Search among crystals of space group C2/m for a target effective hole mass

Which of 12 crystals of space group C2/m has an effective hole mass of 2.381 mₑ within 0.080 mₑ? Candidates are calculated one after the other with LDA in VASP 6.6.1.

Values of minimum direct gap for each candidate, from earlier calculations, are listed below.

<table>
<tr><th>candidate</th><th>minimum direct gap (eV)</th></tr>
<tr><td>TiO2</td><td>2.98</td></tr>
<tr><td>VCd2AsO7</td><td>2.86</td></tr>
<tr><td>ScGaInN3</td><td>1.84</td></tr>
<tr><td>La2AlGaS6</td><td>0.61</td></tr>
<tr><td>Zr2SiGeO8</td><td>1.29</td></tr>
<tr><td>Y6InBN8</td><td>0.92</td></tr>
<tr><td>ScAlN2</td><td>1.58</td></tr>
<tr><td>MgSiO3</td><td>4.99</td></tr>
<tr><td>SiGeSn2O8</td><td>1.69</td></tr>
<tr><td>Li5AgCl6</td><td>3.55</td></tr>
<tr><td>Sc3AlIn2N6</td><td>0.82</td></tr>
<tr><td>HfSiGe2O8</td><td>2.55</td></tr>
</table>

For crystals of space group C2/m, earlier results indicate that a larger minimum direct gap mostly goes with a larger effective hole mass. The next candidate is chosen on this basis.

The search starts with HfSiGe2O8, which gives 1.519 mₑ. The result falls short of the target. The next candidate has a larger minimum direct gap: Li5AgCl6 (3.55 eV), which gives 1.596 mₑ. Too low. Moving to a larger minimum direct gap, the next run is MgSiO3 (minimum direct gap 4.99 eV), with a result of 2.401 mₑ. The crystal therefore matches the target, and no further candidates are needed.